This section identifies which of 12 films that contain cobalt reaches a net spin moment per atom of 0.580 μB to within 0.050 μB. Each candidate is calculated in turn with PBE in GPAW.

For each candidate, the density of states near the Fermi level from earlier calculations is given below.

| candidate | crystal structure | film | DOS within 0.2 eV of the Fermi level (states/eV per atom) |
|---|---|---|---|
| CoCu3(110) | Fm-3m | 6.1 Å | 0.96 |
| Co3Te4Se2(010) | – | 9 Å, Se at the surface | 0.73 |
| Co5Pd2(0001) | – | 14 Å, Pd at the surface | 1.04 |
| MnFe2Co2(001) | C2/m | 9.1 Å | 1.03 |
| CoNi2Ge3(010) | – | 10 Å, Co at the surface | 0.57 |
| SrCoNiAs2(100) | I-4m2 | 4.0 Å | 0.63 |
| Ga2FeCo3As2(001) | – | 9 Å, Fe at the surface | 0.81 |
| ZnFeCo2(110) | P4/mmm | 4.0 Å | 0.91 |
| Co2Ru(0001) | CdI2 type | 18.7 Å | 1.52 |
| Co2Ir(11-20) | CdI2 type | 5.3 Å | 1.35 |
| FeCoPt2(110) | Pmmm | 4.4 Å | 1.05 |
| FeCoB2(010) | Amm2 | 7.2 Å | 0.89 |

Earlier results for films that contain cobalt show that those with a higher density of states near the Fermi level mostly have a larger net spin moment per atom. This guides the choice of candidates.

For SrCoNiAs2(100), the first candidate, the net spin moment per atom comes out as 0.151 μB. Since the result falls short of the target, the next candidate has a higher density of states near the Fermi level. This is Ga2FeCo3As2(001) (0.81 states/eV per atom), which gives 0.357 μB. The linear estimate from the last two results places the target near a density of states near the Fermi level of 1.00 states/eV per atom. The closest remaining candidate is MnFe2Co2(001), at 1.03 states/eV per atom, which yields 2.295 μB. Linear estimation from the last two results points to a density of states near the Fermi level of about 0.84 states/eV per atom. We take FeCoB2(010), whose density of states near the Fermi level of 0.89 states/eV per atom is the closest available, and obtain 0.421 μB. Drawing a straight line through the last two points gives a density of states near the Fermi level of about 0.90 states/eV per atom for the target. ZnFeCo2(110), with 0.91 states/eV per atom, is the nearest of those left and gives 1.451 μB. The search ended without a match. The results so far and the rule that guided the search place the wanted crystal at a density of states near the Fermi level between 0.89 states/eV per atom and 0.91 states/eV per atom, but none of the untried candidates falls in that range. The closest value came from FeCoB2(010), at 0.421 μB.